Which of 8 crystals of space group R-3m that contain nitrogen has a band gap of 0.4 eV, within 0.1 eV? The band gap is calculated for one candidate at a time with revPBE in FLEUR. The crystal structures used here were relaxed beforehand with PBEsol.

The mean atomic mass of each candidate is listed below. These values are already known.

```
candidate	mean atomic mass (u)
AlBN2	16.45
Zr4CN3	52.37
SrZrN2	51.71
ScInN2	46.95
InAlN2	42.45
Si3Ge3N8	29.59
SrCN2	31.91
Nb4MoN5	53.76
```

The candidates are crystals of space group R-3m that contain nitrogen. In earlier results for such crystals, a higher mean atomic mass mostly went with a smaller band gap. This rule guides the search. The search starts with Nb4MoN5, whose band gap is 0.0 eV. That is too low. The next candidate has a lower mean atomic mass. It is ScInN2, at 46.95 u, and it gives 1.9 eV. A straight line through the last two results reaches the target at a mean atomic mass near 52.33 u. The closest candidate still left is Zr4CN3 (52.37 u), which gives 0.0 eV. Joining the last two results with a straight line gives a target mean atomic mass of about 51.23 u. Next is SrZrN2, the closest left at 51.71 u. It gives 0.3 eV. Its value meets the target of 0.4 eV. This is the crystal that was looked for.